**Selecting a crystal from the crystals of three elements by its mean nearest-neighbour distance**

Calculations with UPET 0.3.1 at the PET-OMat-S+D3(BJ) level were carried out candidate by candidate to find which of 10 crystals of three elements has a mean nearest-neighbour distance of 2.7239 Å within 0.0300 Å. The table below gives the known mean atomic mass for all candidates.

```
candidate,structure,mean atomic mass (u)
GaInSb2,P3m1,107.0
ZrHf2Se6,P-3m1,102.4
TiSiC2,P6_3mc,25.0
ZrPt3S8,P-3m1,77.7
Zn3CdS4,P-43m,54.6
ZrSnSe4,P3m1,87.6
Ga3AsN4,P3m1,42.5
Al5P4N,Imm2,27.3
In2AsP,P-4m2,83.9
ZnSnO2,P4mm,54.0
```

Among crystals of three elements, a higher mean atomic mass has mostly gone with a larger mean nearest-neighbour distance in earlier results, and the choice of candidates is guided by this. Calculated first, Ga3AsN4 has a mean nearest-neighbour distance of 1.9599 Å. Since the result falls short of the target, we moved to a higher mean atomic mass and calculated GaInSb2 (107.0 u), obtaining 2.7083 Å. This matches the target of 2.7239 Å within the tolerance, so this crystal is the one in question.